Tuning the density of ZrTiPb2O6 (I4/m) by biaxial strain in the (001) plane

To see at which biaxial strain in the (001) plane ZrTiPb2O6 (I4/m) attains a density of 8.39 g/cm³, within 0.02 g/cm³, we run a sequence of calculations with PBEsol in VASP 6.6.1. It is worth stating the constraint explicitly: the only settings available for runs are -1.6, -0.8, 0, +0.8 and +1.6 %.

The first run, at 0 %, gives 8.31 g/cm³. The value so far is too low. Since stretching a crystal usually lowers its density, the next setting should lie on the side this indicates, and so we take -1.6 %, which gives 8.47 g/cm³. A linear estimate from the last two runs puts the target at roughly -0.80 %. The nearest setting is -0.8 %, which gives 8.39 g/cm³. This result is within the tolerance, so the search is finished.